**The lattice parameter a of Cs4Ge3S3 (Fmm2) as a function of pressure**

The question is this. At which pressure does the lattice parameter a of Cs4Ge3S3 (Fmm2) reach 8.94 Å, within 0.01 Å? We answer it with calculations using r2SCAN in VASP. Not every setting can be computed. The runs are limited to 0, 0.5, 1 and 1.5 GPa.

Our first run is at 1 GPa. It yields 8.85 Å. Here the result is too low. Since pressure usually shortens the lattice parameters, we can tell where to look rather than guess. The next run uses 0.5 GPa, and it yields 8.90 Å. A straight line through the last two runs reaches the target at about 0.10 GPa. The nearest available setting is 0 GPa, which gives 8.94 Å. That is close enough to 8.94 Å, and we can stop here.